## Search for the thickness of a film with (110) faces at which InSb (zinc blende) reaches a target band gap

Sought: the thickness of a film with (110) faces at which InSb (zinc blende) has a band gap of 0.9 eV, within 0.1 eV. Calculated with r2SCAN in VASP. Structures were relaxed beforehand with PBE. No settings other than 4.7, 9.4, 14.1 and 18.8 Å are available for runs.

The search starts at 18.8 Å, with a result of 0.5 eV.

The result of the first run, made at an end of the range, is too low. Only settings on one side are left, and 9.4 Å comes next, giving 1.0 eV.

That is close enough to the target, so the search stops here.